## Finding the pressure that gives CuScO2 (R-3m) a target mean nearest-neighbour distance

We run LAMMPS 22 Jul 2025 with rigid-ion Morse at several values of the pressure until the mean nearest-neighbour distance of CuScO2 (R-3m) lies within 0.0010 Å of 1.8949 Å. Runs are possible only at 0, 2.5, 5 and 7.5 GPa, and the search therefore stays within this set.

Starting at 0 GPa, we find 1.9179 Å. The current value is too high. Since pressure usually brings the atoms closer together, the search moves to 2.5 GPa, which gives 1.9095 Å. A linear estimate from the last two runs places the target near 6.8 GPa. We run at 7.5 GPa, the closest setting available, and obtain 1.8947 Å. The value falls within the tolerance. We stop the search.